## Finding the biaxial strain in the (0001) plane that gives Zn5Hg3S8 (P3m1) a target mean nearest-neighbour distance

Target: a mean nearest-neighbour distance of 2.4049 Å ± 0.0008 Å for Zn5Hg3S8 (P3m1). The setting varied is biaxial strain in the (0001) plane, and each run is a MACE-MPA-0 calculation in MACE 0.3.16. The available settings are limited to 0, +1, +2 and +3 %.

Starting at 0 %, the value obtained is 2.3953 Å. It is known that stretching a crystal usually moves its atoms apart. As the value at this point was too low, +1 % was chosen next and returned 2.4003 Å. The last two runs, joined by a straight line, point to about +1.9 %. Taking the nearest available setting, +2 %, gives 2.4054 Å. That lies close enough to 2.4049 Å, and the search stops after three runs.